At which biaxial strain in its plane does the electron affinity of WS2 (single layer) come to 3.85 eV? The answer is found by calculations with r2SCAN in GPAW. A deviation of up to 0.03 eV is accepted. Only the settings -2, -1, 0, +1 and +2 % are available for runs.

The search starts at 0 %. The result is 4.03 eV. Since the value is too high, the setting has to change. Which way to change it is unknown after one run. The run at +1 % gives 4.21 eV. The linear estimate through the two latest points is -1.0 %. Rounded to an available setting, this is -1 %. The calculation there gives 3.84 eV. The result matches the target of 3.85 eV within the tolerance. No further runs are needed.